**Finding the share of F replaced by H for a set density in NaF (rock salt)**

Runs with PBEsol in VASP determine the share of F replaced by H at which NaF (rock salt) has a density of 2.5 g/cm³, within 0.1 g/cm³. Runs are possible at 0, 25, 50, 75 and 100 % only.

At 50 %, the first calculation gives 2.1 g/cm³. Too low so far. Since one run cannot show the direction, the search tries 0 % next, which gives 2.8 g/cm³.

A linear estimate from the last two runs puts the target near 21 %. The run at 25 %, the closest setting available, gives 2.5 g/cm³. This result is close enough to 2.5 g/cm³, and the search ends after three runs.